### The pressure at which Al2B3P2N3 (Cm) reaches the wanted mean nearest-neighbour distance

The question was which pressure brings the mean nearest-neighbour distance of Al2B3P2N3 (Cm) to 1.6891 Å, give or take 0.0030 Å. I answered it with SevenNet-0 runs in SevenNet. The calculations can only be done at 0, 5, 10 and 15 GPa, so those are the values to pick from.

I began with a run at 0 GPa. It came out at 1.6966 Å.

The value so far is too high. We know that pressure usually brings the atoms closer together. So I tried 10 GPa next. It gives 1.6711 Å.

A straight line through the two latest results hits the target near 2.9 GPa. The nearest setting is 5 GPa, and there the result was 1.6839 Å.

No setting hits the target. 0 GPa and 5 GPa sit next to each other, and 1.6891 Å falls between their results. Neither is close enough. The best is 5 GPa at 1.6839 Å. Linear interpolation puts the target at about 3.0 GPa.